Target: a density of 4.199 g/cm³ ± 0.007 g/cm³ for Ga4SeS3 (P3m1), by adjusting the biaxial strain in the (0001) plane. Calculations: PBE+D3(BJ), GPAW. Runs are only possible at the settings -0.75, 0, +0.75 and +1.5 %.

We start at +0.75 % and obtain 4.152 g/cm³. The value so far is too low. Since stretching a crystal usually lowers its density, the next setting is 0 %, which gives 4.196 g/cm³. That is close enough to the target of 4.199 g/cm³, and no further runs are needed.